Task: find the biaxial strain in the (0001) plane at which the density of NaRhO2 (R-3m) reaches 5.67 g/cm³, within 0.01 g/cm³. Each run calculates the density with PBE in SIESTA. The available settings are 0, +1, +2 and +3 %. Runs at other settings are not possible.

Starting at 0 %, the result is 5.83 g/cm³. With the value too high, the search moves toward +1 % because stretching a crystal usually lowers its density. That run gives 5.76 g/cm³.

Drawing a straight line through the last two runs puts the target at about +2.3 %. The run at +2 %, nearest to it, gives 5.69 g/cm³. The last step went the right way but not far enough, so the next run is at +3 %, further on. It gives 5.63 g/cm³. The results for +2 % and +3 % bracket 5.67 g/cm³, and no setting lies between them. Both miss the tolerance. +2 % is the closer, at 5.69 g/cm³. A straight line through the two results crosses the target at about +2.3 %.